The task is to identify which of 14 crystals that contain arsenic has a band gap of 0.899 eV, within 0.050 eV. The band gap is calculated for one candidate at a time with WC in FLEUR MaX-R8.1. The crystal structures used here had previously been relaxed with r2SCAN.

The table below lists the known mean atomic mass for each candidate.

```
candidate            mean atomic mass (u)
InAs (rock salt)                       95
Mg3As2 (P-3m1)                         45
Al3GaSb2As2 (Pm)                       68
Al4GaAsP4 (R3m)                        38
GaAs (wurtzite)                        72
InPbAsSe (R3m)                        119
SrCa2AsBr3 (P4/mmm)                    69
BAs (zinc blende)                      43
Al3GaSbAs2P (Pm)                       57
NaAuAs (P6_3/mmc)                      98
Cs2AgAsBr6 (Fm-3m)                     93
PtSbAs (P2_13)                        131
AlInSbAs (P-4m2)                       85
Ba2TaAsO6 (Fm-3m)                      63
```

Within crystals that contain arsenic, earlier results show a smaller band gap for most of those with a higher mean atomic mass. This serves as a guide in choosing among the candidates.

The search begins with Al3GaSbAs2P. Its band gap is calculated as 0.396 eV. Since the result falls short of the target, the next candidate should have a lower mean atomic mass. This is Al4GaAsP4 (38 u), which gives 1.295 eV. Drawing a straight line through the two most recent results gives a mean atomic mass of roughly 46 u. Among those left, Mg3As2 (45 u) is nearest and yields 0.928 eV. The crystal sought has thus been found after three runs.